The task is to find which of 9 crystals of space group Fmmm has a density of states near the Fermi level of 0.59 states/eV per atom, within 0.01 states/eV per atom. For this, the density of states near the Fermi level of one candidate after another is calculated with PBEsol, using the unnamed code. From earlier calculations, the volume per atom is already available for every candidate. These values are shown below.

\begin{tabular}{lr}
\hline
candidate & volume per atom (Å³) \\
\hline
V2F & 11.945 \\
NbMoSi & 15.051 \\
WMo2 & 15.450 \\
W2MoSi6 & 13.331 \\
Fe2Co3Pd3 & 12.401 \\
Nb2F & 15.534 \\
W5Mo2 & 15.589 \\
W3Mo2 & 15.546 \\
Fe2Co3Pt3 & 12.617 \\
\hline
\end{tabular}

For crystals of space group Fmmm, the volume per atom and the density of states near the Fermi level have mostly moved in opposite directions in earlier results: a larger volume per atom went with a lower density of states near the Fermi level. The next candidate is chosen on this basis.

The search is started with Fe2Co3Pd3. Its density of states near the Fermi level comes out as 0.83 states/eV per atom. A larger volume per atom should bring the value down, so NbMoSi is chosen, with 15.051 Å³. Its result is 0.83 states/eV per atom. The value is too high. The next candidate is therefore W5Mo2, whose volume per atom of 15.589 Å³ is larger, and 0.53 states/eV per atom is found for it. A straight line through the last two results puts the target at a volume per atom of about 15.481 Å³. Of the remaining candidates, WMo2 comes nearest, with 15.450 Å³, and gives 0.57 states/eV per atom. Here a search is seen to end without a result. The guiding rule and the values obtained so far suggest that the wanted volume per atom lies between 15.051 Å³ and 15.450 Å³. However, no remaining candidate has a volume per atom in this window, so no further run is made. The closest value, 0.57 states/eV per atom, belongs to WMo2.